We want to find the thickness of a film with (100) faces at which Si3GeC2 (I-4m2) has a density of states near the Fermi level of 0.331 states/eV per atom, allowing 0.010 states/eV per atom either way. Each run is a calculation with PBE in GPAW. Runs are available at 4.9, 6.6, 8.2 and 9.8 Å and at no other settings.

Starting at 6.6 Å, the calculation returns 0.201 states/eV per atom. That is too low. With one run we cannot yet tell which way to go, so we try 8.2 Å next and get 0.197 states/eV per atom. That was the wrong direction. Turning around, we try 4.9 Å and get 0.336 states/eV per atom. This result is close enough to the target, so the search stops after three runs.